### Candidates for a target band gap among crystals of space group P-4m2 that contain sulfur

The task is to find which of 12 crystals of space group P-4m2 that contain sulfur has a band gap of 1.7 eV, within 0.1 eV. Single-candidate runs with LDA in FLEUR are used. Lattice parameters and atomic positions come from an earlier relaxation with PBEsol. Each candidate is listed with its mean atomic mass, which is already known.

| candidate | mean atomic mass (u) |
|---|---|
| Zn3HgS4 | 65.6 |
| Mg3HgS4 | 50.2 |
| Hg2SeS | 128.1 |
| Hg2TeS | 140.2 |
| Be2TeS | 44.4 |
| CdPbS2 | 95.9 |
| Cd2TeS | 96.1 |
| Pb2SeS | 131.4 |
| MgHgS2 | 72.3 |
| Cd3HgS4 | 83.3 |
| ZnCuS2 | 48.3 |
| Mg2SeS | 39.9 |

Earlier results for crystals of space group P-4m2 that contain sulfur show that those with a higher mean atomic mass mostly have a smaller band gap. This guides the choice of candidates.

1. The first candidate is Hg2SeS. Its band gap comes out as 0.0 eV.
2. The value is below the target. The next candidate, Mg3HgS4, has a lower mean atomic mass (50.2 u) and gives 1.7 eV.

This crystal satisfies the tolerance for the target value 1.7 eV, which ends the search after two runs.